Which strain along [001] under uniaxial stress gives the target volume per atom in CaSiO3 (cubic perovskite)

For CaSiO3 (cubic perovskite), the volume per atom is to be brought to 8.998 Å³ within 0.008 Å³ by choosing the strain along [001] under uniaxial stress. Runs use PBEsol+D3 in SIESTA. Calculations are limited to -4.5, -3, -1.5 and 0 %.

First run at 0 %: the result is 9.103 Å³. −1.5 % is tried next because the value so far is too high and stretching a crystal usually gives it more volume. The result is 9.047 Å³. Drawing a straight line through the last two results puts the target near −2.8 %. At −3 %, the nearest available, the value is 8.995 Å³. That meets the target of 8.998 Å³ within the tolerance, so no further runs are needed.

Summary of every run, earliest first.

| strain (%) | volume per atom (Å³) |
|---|---|
| 0 | 9.103 |
| −1.5 | 9.047 |
| −3 | 8.995 |